The question is which of 14 crystals of space group I-4m2 has a maximum zone-centre phonon frequency without LO shift of 623.50 cm⁻¹, within 20.00 cm⁻¹. The maximum zone-centre phonon frequency without LO shift is calculated for one candidate at a time with r2SCAN+D3(BJ)-ATM in the unnamed plane-wave code.

Values of volume per atom known from earlier calculations are listed below for each candidate:

| candidate | volume per atom (Å³) |
|---|---|
| TiSnO4 | 12.55 |
| Hf2SiSnO8 | 11.89 |
| Ti2SiGeO8 | 10.02 |
| Zr2SiGeO8 | 11.32 |
| Zn2CdTe3 | 30.27 |
| ZrTiO4 | 12.80 |
| TiSiO4 | 9.96 |
| ZrHfO4 | 14.12 |
| LuTaSi2O8 | 10.75 |
| YTaSi2O8 | 10.95 |
| HfTiSi2S8 | 19.91 |
| SiGeSn2O8 | 10.94 |
| TiGeO4 | 10.92 |
| HfTiO4 | 12.64 |

Among crystals of space group I-4m2, maximum zone-centre phonon frequency without LO shift mostly falls as volume per atom rises according to earlier results. This trend was used to pick the next candidate.

1. A first calculation for Ti2SiGeO8 yields 986.86 cm⁻¹.
2. This is too high, so a crystal with a larger volume per atom is taken next: HfTiSi2S8, with a volume per atom of 19.91 Å³. It gives 611.41 cm⁻¹.

This crystal meets the tolerance and is the one that was looked for.